Which of the crystals that contain titanium has the wanted formation energy

The task: among 16 crystals that contain titanium, find one with a formation energy of -2.209 eV/atom, within 0.100 eV/atom. Each candidate is calculated in turn with PBE in VASP 6.6.1.

From earlier calculations, we already have the mean nearest-neighbour distance for each candidate:

```
candidate      structure  mean nearest-neighbour distance (Å)
TiW7                Pm-3                               2.6103
Ti2PtWSi4             Pm                               2.4849
BaSrZrTiO6          Pmm2                               2.1271
La3TiAl2O9        P4/mmm                               2.0697
Ti2BiSbO6             Cm                               1.9838
TiNbMo2             C2/m                               2.7241
BaCaHfTiO6         F-43m                               2.1675
Ti2N                R-3m                               2.0786
BaSrTiNbO6         F-43m                               2.1874
CaTiTeO2            P3m1                               2.2223
Mg2HfTiO6          Fm-3m                               2.1112
TiGeO4             P-4m2                               1.8604
Ti3Al4W9              C2                               2.5639
HfTi2N3             C2/m                               2.1524
ZrHfTi2Re8          P3m1                               2.7121
TiFeSn      half-Heusler                               2.6127
```

We can use a trend here. Earlier results for crystals that contain titanium show that the formation energy is mostly higher where the mean nearest-neighbour distance is larger. This points to the next candidate.

The first candidate is Ti2BiSbO6. Its formation energy comes out at -2.011 eV/atom. The value is above the target. Next is TiGeO4, with a smaller mean nearest-neighbour distance of 1.8604 Å. It gives -2.165 eV/atom. This is close enough to -2.209 eV/atom. The answer is TiGeO4, with -2.165 eV/atom, after two runs.